**Strain along [11-20] under uniaxial stress needed for a chosen volume per atom in Nb2MnCoSb2 (R3m)**

Target: a volume per atom of 17.70 Å³ for Nb2MnCoSb2 (R3m), within 0.02 Å³. Setting: strain along [11-20] under uniaxial stress. Method: PBE in VASP. The available settings are limited to -3, -1.5, 0, +1.5 and +3 %.

At 0 %, the first result is 17.80 Å³. The current value is too high. It is known that stretching a crystal usually gives it more volume, so −1.5 % is the sensible next setting. It gives 17.70 Å³. This is close enough to 17.70 Å³, and the search ends.